# Density of states near the Fermi level among films with (100) faces

The task is to find, among 11 films with (100) faces, one with a density of states near the Fermi level of 0.82 states/eV per atom, within 0.02 states/eV per atom. Candidates are calculated one by one with LDA in the unnamed code. We start from earlier calculations of the mean nearest-neighbour distance. The table gives it for every candidate.

```
candidate         crystal structure                     film  mean nearest-neighbour distance (Å)
TiTaSi2(100)                      –  10 Å, Ti at the surface                                2.538
Al3GaIn2As6(100)               C2/m                   20.4 Å                                2.596
TaRe(100)                      Cmmm                    7.9 Å                                2.619
Ni2SiGe(100)                   P2_1                    9.1 Å                                2.305
Ti2Ta3NbSi6(100)                  –  10 Å, Nb at the surface                                2.540
Ni3SiGe2(100)                     –   8 Å, Si at the surface                                2.281
Co3Pd2PtO6(100)                C2/m                   12.7 Å                                1.844
NiGe(100)                         –   8 Å, Ge at the surface                                2.322
Al6CuIrMo(100)                 I4mm                    8.0 Å                                2.466
TaNbN2(100)                    Imm2                    5.8 Å                                2.086
TiAg(100)                    P4/nmm                    8.5 Å                                2.696
```

Earlier work on films with (100) faces links mean nearest-neighbour distance to density of states near the Fermi level. A larger mean nearest-neighbour distance mostly comes with a higher density of states near the Fermi level. The choice of candidates follows this.

The first candidate is Co3Pd2PtO6(100). Its density of states near the Fermi level comes out at 0.45 states/eV per atom.

The value falls short. A larger mean nearest-neighbour distance should help, so Ni2SiGe(100) (2.305 Å) is next. It gives 0.36 states/eV per atom.

Contrary to the rule of thumb, Ni2SiGe(100) moved the result away from the target. The mean nearest-neighbour distance does not account for everything. More candidates follow. Since the result is too low, the next choice is TiAg(100), with a larger mean nearest-neighbour distance of 2.696 Å. The calculation gives 0.83 states/eV per atom.

Its result lies within the tolerance of the target value, 0.82 states/eV per atom. This crystal is the one sought.